The aim is to find the biaxial strain in the (111) plane that brings the strain normal to the plane of MgZnAl4O8 (F-43m) to 1.0 % with a tolerance of 0.1 %. Calculations are carried out at the PBE level in VASP. Runs are available exclusively at -2, -1, +1 and +2 %, and no intermediate settings were examined.

At +2 %, the first run returns -1.0 %. The result to date is too low. It is established that a crystal that is stretched in a plane usually gets thinner across it, so the search continues with +1 %, for which a value of -0.5 % is obtained. The last two runs, joined by a straight line, indicate a setting of about -2.0 %. The nearest available choice is -2 %, returning 1.0 %. As this matches 1.0 % within the tolerance, the procedure is complete after three runs.